## Selecting one of the crystals of space group P3m1 by its density

The aim is to find, among 13 crystals of space group P3m1, a crystal whose density is 2.7 g/cm³ within 0.3 g/cm³. Each candidate is calculated in turn with rev-vdW-DF2 in CP2K. The mean atomic mass is available for all candidates and appears in the following table.

\begin{tabular}{lr}
\hline
candidate & mean atomic mass (u) \\
\hline
Mo4Te5SeS2 & 97 \\
ZrSi2Te8C & 98 \\
Re4Te5S3 & 123 \\
Ag2PbBiI & 152 \\
Zr2Si4GeC5 & 36 \\
CdZnS2 & 60 \\
HfTaSnTe6 & 138 \\
WMoSe2S2 & 84 \\
SrAlGeH & 47 \\
CuPdSnBi & 124 \\
PtSnS4 & 74 \\
ZrSiSnS6 & 48 \\
Si2C & 23 \\
\hline
\end{tabular}

The choice of candidates is guided by earlier results for crystals of space group P3m1. In these, the density is mostly higher when the mean atomic mass is higher.

The search starts with Ag2PbBiI, which gives 7.8 g/cm³.

Since the value is too high, CdZnS2 is taken next for its lower mean atomic mass of 60 u. The result is 4.4 g/cm³.

Too high a result calls for a lower mean atomic mass. The candidate Si2C, at 23 u, gives 2.9 g/cm³.

This crystal meets the target within the tolerance. The search is complete.